Target: a mean nearest-neighbour distance of 2.85 Å, within 0.04 Å. Candidates: 14 crystals that contain scandium. Method: r2SCAN in VASP 6.6.1, one candidate per run.

The mean atomic mass is already known for every candidate:

| candidate | mean atomic mass (u) |
|---|---|
| Rb3ScCl6 (Fm-3m) | 51.41 |
| YSc2Al2N5 (C2/m) | 30.28 |
| YScB2S6 (R-3) | 34.78 |
| Y2ScInN4 (R3m) | 49.20 |
| Na3ScCl4F2 (I4/mmm) | 29.37 |
| ScInSn (half-Heusler) | 92.83 |
| CsScHf2O6 (Amm2) | 63.08 |
| ScNb2AlO8 (Cm) | 32.15 |
| YScBN3 (Imm2) | 31.12 |
| LiScAg2Cl6 (Fm-3m) | 48.03 |
| Sc2AlInN4 (C2/m) | 35.97 |
| Sc2AlBN4 (Pm) | 22.97 |
| Sc3Al2GaN6 (Cm) | 28.55 |
| Sc2TaN3O (Immm) | 46.98 |

In earlier results for crystals that contain scandium, those with a higher mean atomic mass mostly have a larger mean nearest-neighbour distance. The choice of candidate follows this trend.

For Sc2AlInN4, the first candidate, the mean nearest-neighbour distance comes out as 2.16 Å. The value falls short of the target, which points to a higher mean atomic mass. Rb3ScCl6, with 51.41 u, gives 2.83 Å. This crystal is the one sought, and the search ends.